Tuning the minimum direct gap of GaIn5Se6 (single layer) by biaxial strain in its plane

This search looks for the biaxial strain in its plane that brings the minimum direct gap of GaIn5Se6 (single layer) to 0.75 eV. A deviation of up to 0.03 eV is accepted. All runs use rVV10 in VASP 6.6.1. The geometries used here come from an earlier relaxation with PBE. Only the settings 0, +1.2, +2.4 and +4.8 % were available for the runs.

At 0 %, the calculation yields 1.45 eV. Since the first setting lies at one end of the range, a result that is too high leaves only one side open. The search moves to +1.2 %. This run gives 1.25 eV. The last two runs suggest, on a straight line, a setting of about +4.2 %. The closest available choice is +4.8 %, which gives 0.76 eV. The result is within the tolerance. No further runs are needed.